The aim is to find the pressure that brings the density of Si4Ge5Sn2C (Cm) to 4.89 g/cm³, to within 0.02 g/cm³. Each run is a calculation with PBE in VASP 6.6.1. Calculations are available only at 0, 2, 4 and 6 GPa.

A first run at 4 GPa yields 4.79 g/cm³.
The value found up to this point is too low. Pressure raises the density, so the search moves to 6 GPa, where the result is 4.90 g/cm³.
That is close enough to the target of 4.89 g/cm³, and the search stops here.
Between the runs, a value of exactly 4.89 g/cm³ would lie at roughly 5.82 GPa.